This search asks which of 9 crystals that contain platinum reaches a formation energy of -0.124 eV/atom, within 0.020 eV/atom. We use MACE-MPA-0 in MACE 0.3.16 and calculate one candidate at a time.

Earlier calculations already give the volume per atom of each candidate, as listed in the following table.

| candidate | structure | volume per atom (Å³) |
|---|---|---|
| Fe4Co3Pt | Cmmm | 12.3 |
| FePtSiGe | P2_1 | 14.0 |
| HgPtO2 | R-3m | 15.5 |
| Pt6Si3Ge | C2/m | 15.6 |
| Ni3Pt | Cu3Au type | 12.2 |
| PdPtSiGe | Pmn2_1 | 15.8 |
| Ni2PtRuGe4 | Pm | 15.0 |
| FeNiPdPt | P4/mmm | 13.8 |
| MnFe3Pd2Pt2 | Pmmm | 14.1 |

Earlier results for crystals that contain platinum show that those with a larger volume per atom mostly have a lower formation energy. We used this to guide our choice of candidates.

1. The calculation for PdPtSiGe, the first candidate, gives -0.559 eV/atom.
2. That lies below the target, so we move to Fe4Co3Pt, which has a smaller volume per atom of 12.3 Å³. The calculation gives -0.060 eV/atom.
3. This is too high, so we next take a crystal with a larger volume per atom: FePtSiGe, whose volume per atom is 14.0 Å³. It gives -0.293 eV/atom.
4. This is too low, so we next take a crystal with a smaller volume per atom: FeNiPdPt, whose volume per atom is 13.8 Å³. It gives -0.107 eV/atom.

This is the crystal we were looking for, so the search ends here after four runs.